Among 11 crystals of space group C2, one is sought whose minimum direct gap equals 1.893 eV within 0.200 eV. Each candidate is calculated in turn with PBE0@PBE in GPAW 26.7.0. All structures had first been relaxed using PBEsol, and these calculations start from the relaxed geometries.

Before the search, the mean atomic mass of all candidates is known. The values are given below.

```
candidate   mean atomic mass (u)
GeC3O8                      19.7
CdHg2Se3                   125.1
Si2CO6                      18.2
MgGa2Se2S2                  55.1
K2Hg3Ge2S8                  72.1
MgZn4CdS6                   49.2
Ge2SnO6                     40.0
Sn2CO6                      38.4
AuAsP2O7                    40.5
GePb2O6                     64.8
K2Hg3Si2S8                  66.2
```

In earlier results for crystals of space group C2, those with a higher mean atomic mass mostly had a smaller minimum direct gap. The search relies on this trend when choosing candidates.

Starting with K2Hg3Si2S8, the search obtains a minimum direct gap of 3.870 eV.

The result lies above the target, so the search turns to K2Hg3Ge2S8, whose mean atomic mass of 72.1 u is higher. Its calculated value is 3.752 eV.

The value exceeds the target. The next choice is CdHg2Se3, which has a higher mean atomic mass of 125.1 u, and the calculation gives 1.985 eV.

Since this result is within the tolerance of the target value, the search among the candidates is complete.